### Screening crystals that contain aluminium by band gap

Aim: among 14 crystals that contain aluminium, find one with a band gap of 0.971 eV, within 0.050 eV. Candidates are calculated one by one with PBEsol in VASP 6.6.1.

Each candidate has a known mean nearest-neighbour distance from earlier calculations. They are as follows.

\begin{tabular}{lr}
\hline
candidate & mean nearest-neighbour distance (Å) \\
\hline
AlGa2InP4 (P-4m2) & 2.387 \\
TiNbAl6 (Cmmm) & 2.694 \\
ScAlGaInN4 (Imma) & 2.126 \\
Y2Sc6AlInN10 (Pm) & 2.229 \\
Sc2MnAlC (P4/mmm) & 2.218 \\
Al2GaSb3 (I-4m2) & 2.662 \\
TiAl3CoNiRh2 (Amm2) & 2.531 \\
Y2Sc2AlGaN6 (C2) & 2.172 \\
TaAlN2O (C2/m) & 1.911 \\
TiAl (C2/m) & 2.738 \\
EuAl4 (I4/mmm) & 2.712 \\
Al3Sb2As (Imm2) & 2.536 \\
AlGa7SbAs5P2 (Pm) & 2.421 \\
Al3GaSb3As (R3m) & 2.560 \\
\hline
\end{tabular}

Earlier results for crystals that contain aluminium show that those with a larger mean nearest-neighbour distance mostly have a smaller band gap. This guides the choice here, though the rule is drawn from crystals that contain aluminium only.

AlGa2InP4 is calculated first and gives 1.335 eV.

Since the value is too high, Al3Sb2As is chosen for its larger mean nearest-neighbour distance of 2.536 Å. Its result is 0.955 eV.

This crystal is the one sought. The search is complete after two runs.